Volume per atom among crystals that contain boron

This search looks for a crystal among 13 crystals that contain boron whose volume per atom comes to 5.593 Å³, to within 0.500 Å³. Each is calculated in turn with LDA in GPAW 26.7.0. Candidates with their known mean atomic mass:

| candidate | structure | mean atomic mass (u) |
|---|---|---|
| GaB2SbAs2 | P3m1 | 60.5 |
| Al2InB3N6 | P31m | 23.8 |
| BC2N | P222_1 | 12.2 |
| AlBN2 | R3m | 16.5 |
| Y6GaPbB2 | P4/mmm | 83.2 |
| B2SbAs | P-4m2 | 54.6 |
| GaBPN | P-6m2 | 31.4 |
| YB6 | Pm-3m | 22.0 |
| AlB3P4 | P-43m | 22.9 |
| Sc3InB | Pm-3m | 52.1 |
| InBPN | P3m1 | 42.7 |
| AlBSbAs | P3m1 | 58.6 |
| ReB2 | P6_3/mmc | 69.3 |

The choice follows a trend seen before in crystals that contain boron. A higher mean atomic mass there mostly means a larger volume per atom.

Run 1, AlBN2: 8.030 Å³.

Result too high. Next candidate BC2N, mean atomic mass 12.2 u, lower than before. Result 5.696 Å³.

Target met. This crystal ends the search after two runs.